Our task is to locate the biaxial strain in the (0001) plane that brings the in-plane stress of TaS2 (R3m) to -5.345 GPa, within 0.500 GPa, by means of optB88-vdW calculations in VASP. Only the settings -2, -1, +1 and +2 % may be used for runs. Intermediate values are not accessible.

The first run, at +2 %, gives 4.800 GPa.

As the value found so far is too high and more stretching needs more tensile stress, the search continues with +1 %. The result at this setting is 2.493 GPa.

Drawing a straight line through the two most recent points, we expect the target at roughly -2.4 %. The closest setting we can use is -2 %. It gives -5.546 GPa.

This value is close enough to -5.345 GPa, and the search is complete after three runs.

The table that follows records each of the preceding runs, listed in the order in which they were carried out.

| strain (%) | in-plane stress (GPa) |
|---|---|
| 2 | 4.800 |
| 1 | 2.493 |
| -2 | -5.546 |